**A search over the pressure for a target lattice parameter c in Sr2CaF6 (Immm)**

For Sr2CaF6 (Immm), the task is to find the pressure at which the lattice parameter c comes to 11.705 Å, give or take 0.030 Å. The runs were done with PBEsol in Quantum ESPRESSO. Since the calculations can only be done at 0, 5, 10 and 15 GPa, the question really comes down to which of these settings gets closest.

Starting at 0 GPa, the value is 11.950 Å.

The current result is too high, and pressure usually shortens the lattice parameters. Putting those two together, the next setting to try was 5 GPa. It gave 11.723 Å. Since this is within the tolerance, the search is finished, with two runs in total.